**Setting the density of Si3Ge (P2/m) by biaxial strain in the (001) plane**

At what biaxial strain in the (001) plane does the density of Si3Ge (P2/m) reach 3.09 g/cm³, within 0.01 g/cm³? Calculations with Tersoff in LAMMPS 22 Jul 2025 answer this. Calculations can be done for 0, +0.8, +1.6 and +2.4 % and for no other setting.

At 0 %, the result is 3.16 g/cm³.
So far the result is too high. We know that stretching a crystal usually lowers its density. That points to +0.8 %, which gives 3.12 g/cm³.
Assuming a straight line through the last two runs, the target falls at about +1.40 %. The nearest setting, +1.6 %, gives 3.09 g/cm³.
The target is 3.09 g/cm³, and this result lies within the tolerance. We stop here.

The runs, in the order they were carried out, are collected here.

```
strain (%)  density (g/cm³)
0                      3.16
0.8                    3.12
1.6                    3.09
```